Using GPAW with PBEsol, we search for the pressure at which the mean nearest-neighbour distance of InCuAg2 (P3m1) equals 2.722 Å, allowing 0.002 Å. Runs can be performed at 0, 2, 4 and 6 GPa, but not at any intermediate setting.

The first calculation, at 0 GPa, yields 2.759 Å. Given that pressure usually brings the atoms closer together, we step from a result that is too high to 2 GPa. There we find 2.745 Å. A straight line through the last two runs reaches the target at about 5.3 GPa. The nearest available setting, 6 GPa, gives 2.721 Å. That result meets the target of 2.722 Å within the tolerance, and we stop after three runs.